### Pressure and the lattice parameter c of Fe3Co2Cu7 (P-4m2): locating a target value

The task is to find the pressure at which Fe3Co2Cu7 (P-4m2) has a lattice parameter c of 10.3873 Å. A deviation of 0.0100 Å is allowed. Each run is a calculation with PBEsol, done in GPAW. Only the following settings can be computed: 0, 4, 8 and 16 GPa.

Start with 0 GPa. The calculation returns 10.5230 Å.

We have a value that is too high. It is known that pressure usually shortens the lattice parameters. This points to 4 GPa as the next setting. That run gives 10.4497 Å.

A straight line through the last two runs reaches the target at about 7.4 GPa. The nearest setting available is 8 GPa. It gives 10.3810 Å.

With 10.3810 Å, the run at 8 GPa meets the target. The search is over after three runs.

For reference, the runs are listed below in the order in which they were made.

```
pressure (GPa)    c (Å)
0               10.5230
4               10.4497
8               10.3810
```